### Search over biaxial strain in the (001) plane for a target mean nearest-neighbour distance of TaWN2 (Cm)

The question addressed is at which biaxial strain in the (001) plane the mean nearest-neighbour distance of TaWN2 (Cm) reaches 2.0182 Å, within 0.0002 Å. This is answered by MACE-MPA-0 calculations in MACE. For this question, results can be obtained at -1.6, -0.8, 0, +0.8 and +1.6 % only.

A first run was made at 0 %, giving 2.0178 Å.

With the value so far being too low, the search is moved towards +1.6 %, because stretching a crystal usually moves its atoms apart. This run gives 2.0190 Å.

According to a straight line through the last two points, the target lies at about +0.53 %. A run at the nearest setting, +0.8 %, yielded 2.0183 Å.

The value is accepted, since it falls within the tolerance of the target. The search ends after three runs.